Searching crystals of space group C222 for a target density

Using SevenNet with SevenNet-0, we calculate the density of 13 crystals of space group C222, one at a time, looking for a value of 8.798 g/cm³ within 0.200 g/cm³. The mean atomic mass needs no calculation, as it is known for all candidates. It is shown in the table below.

```
candidate  mean atomic mass (u)
ZrHfGe2O8                    45
AuPtSn8                     134
Si2GeO6                      25
Zr2GeO6                      39
WMo2Si6                      60
Ti2CO6                       23
TaNbV2O8                     42
TiC2O6                       19
GeC2O6                       21
Ta4Al11Ni                    67
Fe5Ni3                       57
AlGa2As3                     65
In6SbAsP4                    84
```

Among crystals of space group C222, a higher mean atomic mass has mostly gone with a higher density in earlier results. This helps us decide which candidate to try. First, GeC2O6 is calculated, giving a density of 3.313 g/cm³. This is too low, so the next candidate should have a higher mean atomic mass: In6SbAsP4, with 84 u. It gives 4.906 g/cm³. To bring the value up, we pick a crystal with a higher mean atomic mass: AuPtSn8, at 134 u. This gives 8.694 g/cm³. That matches the target of 8.798 g/cm³ within the tolerance, and the search is complete after three runs.